The search covers 10 crystals that contain aluminium and looks for a minimum direct gap of 3.4 eV, allowing 0.1 eV. Candidates are calculated singly with LDA, using Quantum ESPRESSO 7.5. The table below lists the volume per atom of each candidate, as known from earlier calculations.

| candidate | structure | volume per atom (Å³) |
|---|---|---|
| GaAlN2 | I-42d | 10.7 |
| Al2GaN3 | P-3m1 | 8.5 |
| Al3InAs4 | R3m | 23.5 |
| LiAlO2 | R-3m | 7.8 |
| Al3InN4 | Pm-3m | 9.4 |
| La2ScAlO6 | C2/m | 11.6 |
| AlInO3 | R3m | 10.6 |
| ScAl2GaO6 | R3 | 9.3 |
| Al2CO | P-6m2 | 10.3 |
| Al3AsP2 | P3m1 | 20.8 |

For crystals that contain aluminium, a larger volume per atom has mostly been found together with a smaller minimum direct gap in earlier results. The search uses this to decide which candidate to calculate next.

The search starts with AlInO3, and the calculation gives 2.7 eV.

Since the result lies below the target, a crystal with a smaller volume per atom is taken next: Al2GaN3, at 8.5 Å³, which gives 4.0 eV.

From the last two points, a linear estimate suggests a volume per atom of roughly 9.5 Å³. The candidate nearest to this is Al3InN4, with 9.4 Å³, and its result is 3.3 eV.

Since the result lies within the tolerance around the target of 3.4 eV, this crystal is the one sought, and the search is complete.